Among 9 crystals that contain arsenic, which reaches a density of 4.31 g/cm³ to within 0.10 g/cm³? UPET 0.3.1 calculations with PET-MAD-S 1.6+D3(BJ), one candidate at a time, will tell.

For all candidates, the mean atomic mass is known in advance:

| candidate | structure | mean atomic mass (u) |
|---|---|---|
| AlBSbAs | R3m | 58.62 |
| In3AsPN | Imm2 | 77.39 |
| ZnHgAsI | P3m1 | 116.95 |
| Cu6Hg3As4S12 | R3 | 66.70 |
| SnAs2H22C16Br6F2 | P-1 | 20.41 |
| GaInAs2 | R3m | 83.60 |
| TaAs | I4_1md | 127.94 |
| Al3As2P | Cc | 43.63 |
| AlBAs2 | R3m | 46.91 |

Among crystals that contain arsenic, a higher mean atomic mass has mostly gone with a higher density in earlier results, and the search uses this.

The first candidate is GaInAs2, with a density of 5.50 g/cm³. Since that is too high, Cu6Hg3As4S12, with a lower mean atomic mass of 66.70 u, is next. Result: 5.53 g/cm³. Cu6Hg3As4S12 breaks the rule of thumb: its result lies further from the target, so more than the mean atomic mass plays a part. Since that is too high, AlBAs2, with a lower mean atomic mass of 46.91 u, is next. Result: 4.32 g/cm³. It meets the target 4.31 g/cm³, and the search ends with this crystal.